The target is a volume per atom of 10.840 Å³ for AlN (wurtzite), with a tolerance of 0.010 Å³. The setting varied is strain along [0001] under uniaxial stress. Each run is a PBE calculation in GPAW 26.7.0. Only -2, -1, 0, +1 and +2 % can be used as settings.

At 0 %, the first result is 10.706 Å³. The last result was too low. The choice of the next setting follows from the fact that stretching a crystal usually gives it more volume. That setting is +2 %. It yields 10.840 Å³. The result meets the target within the tolerance. No further runs are needed.